Which biaxial strain in the (001) plane gives SrCaHf2O6 (I-42m) the required volume per atom

PET-MAD-S 1.6 calculations in UPET locate the biaxial strain in the (001) plane that gives SrCaHf2O6 (I-42m) a volume per atom of 12.796 Å³, within 0.030 Å³. The setup permits calculations at -3.6, -2.4, -1.2 and 0 % and at no other settings.

At 0 %, the first run yields 13.252 Å³. The current result is too high, and stretching a crystal usually gives it more volume. The search therefore tries −2.4 % next and obtains 12.788 Å³.

That meets the target of 12.796 Å³ within the tolerance, and the search stops. Exactly 12.796 Å³ falls at approximately −2.36 % when we interpolate between runs.